Finding the strain along [100] under uniaxial stress that gives Li5TaO5 (C2/m) a chosen transverse strain

Question: at which strain along [100] under uniaxial stress does the transverse strain of Li5TaO5 (C2/m) reach -0.24 %, within 0.03 %? Calculations with PET-MAD-S 1.6 in UPET 0.3.1 answer it. Only the settings -1.6, -0.8, +0.8 and +1.6 % are available for runs.

Starting at -1.6 %, the result is 0.27 %. The result so far is too high. As a crystal that is stretched in one direction usually shrinks across it, the search moves to +0.8 %, which yields -0.13 %.

A straight line through the last two runs reaches the target at about +1.46 %. The nearest available setting is +1.6 %, which gives -0.26 %. The target -0.24 % is met within the tolerance, and the search ends.